Finding the share of K replaced by Rb that gives K3TaO8 (I-42m) a chosen density

This section searches for the share of K replaced by Rb that gives K3TaO8 (I-42m) a density of 4.0 g/cm³, within 0.1 g/cm³, using PBEsol in Quantum ESPRESSO. Only the settings 0, 33.3, 66.7 and 100 % can be used for runs.

The search begins with a run at 33.3 %, which gives 4.3 g/cm³.
The result lies above the target. A second run at 66.7 % is needed to find the direction, and it gives 4.5 g/cm³.
The result moved away from the target. A run on the other side, at 0 %, gives 4.0 g/cm³.
The result is within the tolerance, which ends the search.